Finding a crystal of chosen band gap among crystals that contain magnesium

Among 11 crystals that contain magnesium, the task is to find a crystal whose band gap is 1.9 eV to within 0.1 eV. The band gap is calculated with mBJ, in VASP, candidate by candidate. Structures come from an earlier relaxation with PBE. Known values of mean atomic mass for all candidates are as follows.

| candidate | mean atomic mass (u) |
|---|---|
| MgCd3Te4 (P3m1) | 109.0 |
| MgCuF3 (P2/m) | 29.0 |
| Mg2SeS (P-4m2) | 39.9 |
| MgCdPb2O4 (Pm) | 76.9 |
| MgZnSiGeO6 (R3) | 28.6 |
| Mg2Hg2Te3Se (Pmm2) | 113.9 |
| MgZn5S6 (P3m1) | 45.3 |
| RbMg2AsS (I-4m2) | 48.2 |
| MgZrB2O6 (R-3) | 23.3 |
| Mg4CdSe5 (I-4m2) | 60.4 |
| LaLuMgO4 (I4mm) | 57.5 |

Earlier results for crystals that contain magnesium show that those with a higher mean atomic mass mostly have a smaller band gap, which guides the choice.

The first candidate is LaLuMgO4, with a band gap of 4.3 eV.

That is too high. The next candidate has a higher mean atomic mass: MgCd3Te4 (109.0 u), which gives 1.9 eV.

The search ends with this crystal, which meets the target after two runs.